A search among point defects in crystals that contain nitrogen for a given change in volume per atom

The task is to identify which of 10 point defects in crystals that contain nitrogen has a change in volume per atom within 0.06 % of 1.63 %, calculating the change in volume per atom with MACE-MPA-0+D3(BJ) in MACE for one candidate at a time.

For each candidate, the distance to the site's neighbours is known from earlier calculations:

| candidate | crystal structure | defect | mean distance to neighbours (Å) |
|---|---|---|---|
| MgSiN2 | Pna2_1 | 6.25% O | 1.845 |
| Sc3In2N5 | C2/m | 10% C | 2.270 |
| ZnN2O6 | Pa-3 | Al-doped, cell of 36 atoms | 1.935 |
| AlBPN | P3m1 | Ge-doped, cell of 36 atoms | 1.933 |
| Al2GaIn3N6 | P3m1 | Si-doped, cell of 36 atoms | 2.380 |
| ScAl2InN4 | I-4 | Sn-doped, −1% biaxial strain in the (001) plane, cell of 32 atoms | 2.108 |
| GaN | wurtzite | Cu-doped, cell of 36 atoms | 2.016 |
| YAl3N4 | P3m1 | C-doped, cell of 32 atoms | 1.970 |
| GaInN2 | P3m1 | S-doped, +1% biaxial strain in the (0001) plane, cell of 36 atoms | 2.399 |
| Si3N4 | P6_3/m | O-doped, cell of 28 atoms | 1.805 |

Earlier results for point defects in crystals that contain nitrogen show that those with a larger distance to the site's neighbours mostly have a larger change in volume per atom. This guides the choice of candidates.

The search begins with Ge-doped AlBPN, which gives 0.07 %. To bring the value up, Sn-doped ScAl2InN4 is chosen for its larger distance to the site's neighbours of 2.108 Å. It yields 0.00 %. The result for Sn-doped ScAl2InN4 departs from the expected trend, which shows that the distance to the site's neighbours is only a rough guide. The search proceeds. To bring the value up, S-doped GaInN2 is chosen for its larger distance to the site's neighbours of 2.399 Å. It yields 1.62 %. With this result the crystal in question is found, after three runs.